Finding the biaxial strain in the (001) plane that gives Si2Ge (Imm2) a chosen maximum zone-centre phonon frequency without LO shift

Our target is a maximum zone-centre phonon frequency without LO shift of 475.5 cm⁻¹ for Si2Ge (Imm2), within 0.8 cm⁻¹. We vary the biaxial strain in the (001) plane and calculate each setting with PBEsol in GPAW. Runs are available at -0.8, 0, +0.8 and +1.6 % and at no other setting, so the answer must be one of these.

We begin at 0 %, which gives 481.1 cm⁻¹. The result is above the target. To find the direction, we run at +0.8 % as well, and obtain 476.0 cm⁻¹. That value lies close enough to the target, 475.5 cm⁻¹, and we stop after two runs.